# Tuning the electron affinity of SiC (zinc blende) by thickness of a hydrogen-capped film with (110) faces

Goal: an electron affinity of 2.929 eV (within 0.040 eV) for SiC (zinc blende), reached by changing the thickness of a hydrogen-capped film with (110) faces. Calculations were done with HSE06@PBE in GPAW 26.7.0. The crystal structures had been relaxed with PBE before these calculations. Only the settings 6.2, 10.8, 15.5 and 20.1 Å were available for the runs.

Starting at 6.2 Å, we obtained 2.328 eV.

After the first run at the end of the range gave too low a value, the only settings left were on one side of it. We ran 15.5 Å next. The result was 3.039 eV.

With the target between the runs at 6.2 Å and 15.5 Å, we chose 10.8 Å from the range between them. The result was 2.921 eV.

That result met the target of 2.929 eV, and no further runs were made.

The table below lists every run in the order it was carried out.

| thickness (Å) | electron affinity (eV) |
|---|---|
| 6.2 | 2.328 |
| 15.5 | 3.039 |
| 10.8 | 2.921 |